## The biaxial strain in the (0001) plane at which YScInN3 (P-3m1) has the wanted density

Which biaxial strain in the (0001) plane puts the density of YScInN3 (P-3m1) at 5.964 g/cm³, within 0.010 g/cm³? Calculations with PBE in VASP settle it. Runs are only available at 0, +1, +2 and +3 %.

The first run, at 0 %, gives 6.142 g/cm³.

So far the result is too high. Because stretching a crystal usually lowers its density, the setting moves to +2 %, which gives 5.962 g/cm³. That is close enough, so the search stops after two runs.